The aim is to find the biaxial strain in the (0001) plane at which the density of GaAlP2 (P3m1) reaches 3.292 g/cm³, to within 0.010 g/cm³. This is answered with PBEsol calculations in ABINIT. The set of permitted settings is limited to -2, -1, 0, +1 and +2 %, and any run must use one of these.

A first calculation at 0 % returns 3.236 g/cm³.
The value so far is too low. Since stretching a crystal usually lowers its density, the next setting lies on the side this indicates, and -2 % gives 3.338 g/cm³.
On a linear estimate from the two most recent runs, the target lies near -1.1 %. A run at -1 %, the nearest available setting, gives 3.287 g/cm³.
With this the target of 3.292 g/cm³ is met to within tolerance, and no further runs are needed.